For InSb (zinc blende), the share of Sb replaced by P is varied until the volume per atom comes within 0.4 Å³ of 26.7 Å³, with each setting calculated in MACE 0.3.16 at the MACE-MPA-0+D3(BJ) level. No setting other than 0, 25, 50, 75 and 100 % can be used in a run.

At 100 %, a value of 26.0 Å³ is obtained in the first run. With the first run made at a limit of the range and its value too low, settings on only one side are left for consideration. 50 % is selected next. The result is 30.1 Å³. With the target between the values found at 50 % and 100 %, the search continues at 75 %, where the result is 28.0 Å³. A setting within the tolerance is not found. The results for the adjacent settings 75 % and 100 % lie on either side of the target of 26.7 Å³, each outside the tolerance. Of the two, 100 % is closer, at 26.0 Å³. The target is estimated to be reached at about 91 % by a straight line between them.